# A crystal with the wanted band gap among crystals that contain magnesium

We search 12 crystals that contain magnesium for one with a band gap of 1.61 eV, give or take 0.10 eV, running AM05 in SIESTA for one candidate at a time.

For each candidate, the volume per atom is already known from earlier calculations. The table collects these values.

| candidate | structure | volume per atom (Å³) |
|---|---|---|
| Mg3Hg4Se5S2 | R3m | 27.442 |
| Mg3PbSe2S2 | Cmmm | 21.719 |
| Mg3Cd4Se5S2 | R3m | 26.931 |
| SrMgH4 | P4/mmm | 12.455 |
| MgZnSe2 | P6_3mc | 25.193 |
| Mg2ZnS3 | P-3m1 | 17.119 |
| Mg2Pb | antifluorite | 27.119 |
| LaMg2NbO6 | C2/m | 13.578 |
| MgCd2HgSe4 | Cm | 28.803 |
| MgTi2O5 | Pmmn | 12.082 |
| MgPb2S3 | Immm | 23.680 |
| Mg3ZnO4 | R-3m | 9.598 |

The choice follows a trend from earlier results: in crystals that contain magnesium, the volume per atom and band gap mostly move in opposite directions, so a larger volume per atom points to a smaller band gap.

Mg3Cd4Se5S2 goes first, with a band gap of 1.08 eV.

The result lies below the target. Next is MgPb2S3, whose volume per atom is smaller (23.680 Å³), and it yields 0.76 eV.

This does not fit the rule of thumb: MgPb2S3 lands further from the target. Other things besides the volume per atom matter, so we keep searching. We need a higher value and turn to Mg3PbSe2S2, with a smaller volume per atom of 21.719 Å³. It returns 1.25 eV.

Below target, so a smaller volume per atom is next: Mg2ZnS3 (17.119 Å³) gives 1.63 eV.

The result meets the target of 1.61 eV, so this crystal is the answer.